## Which thickness of a film with (11-20) faces gives ZnAlPS (R3m) the wanted electron affinity

The goal is the thickness of a film with (11-20) faces that brings the electron affinity of ZnAlPS (R3m) to 3.88 eV, with a tolerance of 0.01 eV. The runs use r2SCAN in the unnamed plane-wave code. For this question, the workflow performs runs at 5.7, 9.6, 13.4 and 17.2 Å and at no intermediate setting.

The first run, at 9.6 Å, gives 3.92 eV. The value lies above the target. A single run gives no direction, so we try 17.2 Å next and obtain 3.80 eV. The results at 9.6 Å and 17.2 Å lie on either side of the target. A run at 13.4 Å, between them, yields 3.89 eV. This value falls within the tolerance, and the search concludes.